# Volume per atom of Si2Ge5C3 (Cm) as a function of pressure

The aim is to find the pressure at which the volume per atom of Si2Ge5C3 (Cm) reaches 13.49 Å³, within 0.06 Å³. This is determined by calculations with PBEsol in GPAW. Results may be obtained at 0, 4, 8 and 12 GPa, but not at intermediate or other settings.

The search begins at 8 GPa, where the result is 13.11 Å³. At this stage the result was too low. It is known that pressure lowers the volume per atom. Accordingly, the search moved to 4 GPa, where the calculated value was 13.49 Å³. This satisfies the tolerance. In total the search comprised two runs.